Which of 8 thallium-doped crystals has a change in volume per atom of 0.74 %, within 0.10 %? The change in volume per atom is calculated with HSE06 in the unnamed code, one candidate at a time. The table lists the distance to the site's neighbours of each candidate from earlier calculations.

```
candidate   crystal structure                      defect  mean distance to neighbours (Å)
Sc2AlSi2               P4/mbm  Tl-doped, cell of 30 atoms                           2.7480
SiN2                     Pa-3  Tl-doped, cell of 48 atoms                           2.1410
In2SnBi2                 C2/m  Tl-doped, cell of 30 atoms                           3.2125
Al4C3                    R-3m  Tl-doped, cell of 49 atoms                           2.0805
In3AgP2Se2              P-4m2  Tl-doped, cell of 32 atoms                           2.5998
AlAgO2               P6_3/mmc  Tl-doped, cell of 32 atoms                           2.1570
ScInPdPt                F-43m  Tl-doped, cell of 32 atoms                           2.8837
Mg2Pt                  I4/mcm  Tl-doped, cell of 24 atoms                           2.8539
```

In earlier results for thallium-doped crystals, distance to the site's neighbours and change in volume per atom mostly move in opposite directions, a larger distance to the site's neighbours coming with lower values of change in volume per atom. The next candidate is chosen accordingly.

For Tl-doped SiN2, the first candidate, the change in volume per atom is 4.01 %.

This is more than the target, which points toward a larger distance to the site's neighbours. Tl-doped Mg2Pt, with 2.8539 Å, gives 0.77 %.

The search therefore ends here with the crystal sought.